Steering ScAlGa2O6 (R3) towards a target band gap through the biaxial strain in the (0001) plane

The question is simple: for which biaxial strain in the (0001) plane does the band gap of ScAlGa2O6 (R3) come to 4.254 eV, within a margin of 0.030 eV? Calculations with PBE in GPAW supply the answer. The structures used here come from an earlier relaxation with PBEsol, a different method from the one used for the values. Any answer has to come from a short list, since runs are available at -2.25, -1.5, -0.75 and 0 % and nowhere in between.

The first run, at -0.75 %, gives 4.320 eV. So far the value is too high, and with a single run there is no telling which direction helps. At -2.25 %, the second run gives 4.537 eV. If the last two results are joined by a straight line, the target lies at about -0.29 %. The nearest setting available, 0 %, gives 4.195 eV. Neither -0.75 % nor 0 % will do, although the target of 4.254 eV sits between their results. These are neighbouring settings, so nothing in between is available. The best that can be offered is 0 %, at 4.195 eV, while a linear estimate places the ideal setting near -0.35 %.